Which of 11 gallium-doped crystals has a maximum gap near the Fermi level of 1.18 eV, within 0.10 eV? The maximum gap near the Fermi level is calculated with PBE in VASP 6.6.1, one candidate at a time.

Earlier calculations give the distance to the site's neighbours of all candidates. They are collected in the following table.

<table>
<tr><th>candidate</th><th>crystal structure</th><th>defect</th><th>mean distance to neighbours (Å)</th></tr>
<tr><td>Mg3Zn2O5</td><td>R-3m</td><td>Ga-doped, cell of 40 atoms</td><td>2.092</td></tr>
<tr><td>MgZnO2</td><td>R-3m</td><td>Ga-doped, +1% biaxial strain in the (0001) plane, cell of 28 atoms</td><td>2.110</td></tr>
<tr><td>LaSc2AlO6</td><td>R3</td><td>Ga-doped, cell of 40 atoms</td><td>2.071</td></tr>
<tr><td>Si2SnO6</td><td>C2</td><td>Ga-doped, cell of 36 atoms</td><td>1.847</td></tr>
<tr><td>Sn2SeS3</td><td>Ima2</td><td>Ga-doped, cell of 24 atoms</td><td>2.567</td></tr>
<tr><td>WMoPb2O8</td><td>I-4</td><td>Ga-doped, cell of 24 atoms</td><td>2.714</td></tr>
<tr><td>Zr2SiSnO8</td><td>I-4m2</td><td>Ga-doped, cell of 48 atoms</td><td>1.852</td></tr>
<tr><td>SiGeO4</td><td>P-42_1m</td><td>Ga-doped, cell of 24 atoms</td><td>1.959</td></tr>
<tr><td>Mg2Zn3O5</td><td>Cm</td><td>Ga-doped, cell of 30 atoms</td><td>1.913</td></tr>
<tr><td>Sc2Al2InN5</td><td>R-3m</td><td>Ga-doped, cell of 40 atoms</td><td>2.158</td></tr>
<tr><td>Ge2SnTeSe2</td><td>P3m1</td><td>Ga-doped, cell of 24 atoms</td><td>2.810</td></tr>
</table>

Among gallium-doped crystals, earlier results indicate that a larger distance to the site's neighbours mostly goes with a smaller maximum gap near the Fermi level. The choice of candidates was guided by this. The first candidate is Ga-doped Mg2Zn3O5. Its maximum gap near the Fermi level comes out as 1.43 eV. This is too high, so a crystal with a larger distance to the site's neighbours is taken next: Ga-doped LaSc2AlO6, with 2.071 Å. It gives 4.06 eV. Ga-doped LaSc2AlO6 does not follow the rule of thumb: its result moved away from the target. Factors besides the distance to the site's neighbours matter. Search continued. To bring the value down, Ga-doped WMoPb2O8 is calculated (distance to the site's neighbours 2.714 Å, larger): 1.24 eV. This crystal is the one sought, and the search ends here.